**Finding a crystal with a given mean nearest-neighbour distance among crystals that contain cobalt**

Below, 10 crystals that contain cobalt are examined one at a time until one has a mean nearest-neighbour distance within 0.008 Å of 2.373 Å. Each mean nearest-neighbour distance is calculated with PBEsol in VASP. For all candidates the mean atomic mass is already known. It is listed here.

| candidate | structure | mean atomic mass (u) |
|---|---|---|
| Ti3Co8W | R3m | 66.6 |
| Co2IrRuSi8 | Cmmm | 53.0 |
| Nb3Co7W3 | R3m | 95.6 |
| V2Co | antifluorite | 53.6 |
| Na3InCo2O6 | C2/m | 33.1 |
| ScZrMnCo | P4mm | 62.5 |
| Co2NiPd | Cmmm | 70.7 |
| CoPdAsP | Pmm2 | 67.8 |
| NbAlCoCu | P4mm | 60.6 |
| CoP4 | Immm | 36.6 |

In earlier results for crystals that contain cobalt, the mean nearest-neighbour distance was mostly larger when the mean atomic mass was higher. The next candidate is chosen with this in mind.

For the first candidate, Co2NiPd, the mean nearest-neighbour distance comes out as 2.507 Å. The result lies above the target, so the search moves to a lower mean atomic mass. V2Co, at 53.6 u, gives 2.372 Å. That matches the target of 2.373 Å, so this crystal is the one sought.